Adjusting the biaxial strain in the (0001) plane to reach a required mean nearest-neighbour distance of Al2SeS (P-6m2)

A mean nearest-neighbour distance of 2.3914 Å, within 0.0020 Å, is targeted for Al2SeS (P-6m2) by varying the biaxial strain in the (0001) plane. All runs were made in VASP with r2SCAN+D4. Calculations can be carried out at -1.6, -0.8, 0, +0.8 and +1.6 % only.

The first run, at 0 %, gives 2.3744 Å. The value so far is too low. Since stretching a crystal usually moves its atoms apart, the next run uses +1.6 %, which gives 2.3918 Å. The target is reached at +1.6 %, where 2.3918 Å is obtained. This took two runs. Interpolating between the runs, a value of exactly 2.3914 Å is estimated at about +1.563 %.